### The maximum atomic spin moment of FeNi3 (Cu3Au type) as a function of share of Ni replaced by Co

The question addressed here is at which share of Ni replaced by Co the maximum atomic spin moment of FeNi3 (Cu3Au type) equals 2.906 μB to within 0.010 μB. Calculations with PBE in the unnamed code are used to answer it. The available runs are restricted to the settings 0, 33.3, 66.7 and 100 %.

The initial run is made at 66.7 % and gives 2.696 μB. The value is too low, but one run alone does not indicate the direction of change, so a second run follows at 0 %, giving 2.909 μB. With 2.909 μB at 0 %, the target of 2.906 μB is met. In total, two runs were needed. From interpolation between the runs, exactly 2.906 μB corresponds to a setting of about 0.9 %.